A search is made among 15 crystals of three elements for a mean nearest-neighbour distance of 2.816 Å, within 0.030 Å. One candidate at a time is calculated, with PBE in Quantum ESPRESSO.

Listed below is the mean atomic mass of each candidate, known beforehand.

| candidate | structure | mean atomic mass (u) |
|---|---|---|
| AlCu2Ag | R-3m | 65 |
| CsNbO3 | P4mm | 55 |
| MnWO4 | Cmmm | 50 |
| VWGe4 | P4/mmm | 88 |
| Al3InSb4 | P-43m | 85 |
| Ta5MoC6 | Cmmm | 89 |
| Zn2SO4 | P2/c | 32 |
| Ta2NbN3 | P-6 | 83 |
| RbAu2Br3 | Cmcm | 120 |
| TaNbC2 | P-6 | 74 |
| LaPd2Sb2 | P4/nmm | 119 |
| LaGaO3 | R-3c | 51 |
| FeCoB2 | P2_1/m | 34 |
| In4AsP3 | Cm | 78 |
| BaYO3 | Imma | 55 |

Among crystals of three elements, a higher mean atomic mass has mostly gone with a larger mean nearest-neighbour distance in earlier results. The choice is guided by this.

For TaNbC2, taken first, the mean nearest-neighbour distance is 2.167 Å. Below target, so the next candidate has a higher mean atomic mass: RbAu2Br3 at 120 u, giving 2.821 Å. This crystal is the one sought, and the search ends.